Finding the biaxial strain in the (0001) plane that gives Na2LiBr2Cl (P3m1) the mean nearest-neighbour distance we want

The question was at which biaxial strain in the (0001) plane the mean nearest-neighbour distance of Na2LiBr2Cl (P3m1) reaches 2.8411 Å, within 0.0020 Å. I answered it with PBE calculations in Quantum ESPRESSO 7.5. The setup allows runs at -3, -2, -1 and 0 %, but not at any other setting.

I started at −3 %, which gave 2.8025 Å.
With the current value too low, and given that stretching a crystal usually moves its atoms apart, the sensible next step was −1 %. It produced 2.8281 Å.
The last two runs, joined by a straight line, point to roughly 0.0 %. I used 0 %, the closest available, and it gave 2.8411 Å.
This lands close enough to the target of 2.8411 Å, and the search ended after three runs.